Identifying, among crystals that contain aluminium, a crystal with the required minimum direct gap

Which of 9 crystals that contain aluminium attains a minimum direct gap of 4.8 eV, within a tolerance of 0.1 eV? Candidates are calculated in turn, at the rSCAN level in VASP 6.6.1. The geometries used here are those obtained from an earlier relaxation with r2SCAN. Each candidate's mean atomic mass is known from the outset and appears in the table that follows.

```
candidate,mean atomic mass (u)
AlIn2Sb3 (I-4m2),103.65
Al5InN6 (Cm),27.81
Al2Ga2InN5 (R3m),37.83
BaHfAl2O6 (P4/mmm),46.58
AlInAg2Te4 (I-4),108.49
GaAl3N4 (Pmm2),25.84
AlAgO2 (R-3m),41.71
Al4GeO8 (C2/m),23.73
AlGa2InP4 (Cm),50.64
```

Earlier results for crystals that contain aluminium show that those with a higher mean atomic mass mostly have a smaller minimum direct gap, and this guides the choice of candidate. First in line is AlIn2Sb3, with a calculated minimum direct gap of 0.6 eV. This is too low, so a crystal with a lower mean atomic mass is taken next: Al4GeO8, whose mean atomic mass is 23.73 u. It gives 4.8 eV. This is the crystal that was sought, and the search ends after two runs.